For ZnCdTe2 (P-4m2), the lattice parameter a should be 4.3723 Å, within 0.0070 Å. Which pressure gives this? PBEsol calculations in SIESTA are used to find out. The available settings are 0, 1.5, 3 and 4.5 GPa, and no others.

We begin at 0 GPa and get 4.4660 Å. At this point the value is too high. The next setting follows from a known fact: pressure usually shortens the lattice parameters. So we take 3 GPa. This gives 4.3687 Å. This is within the tolerance. The search ends.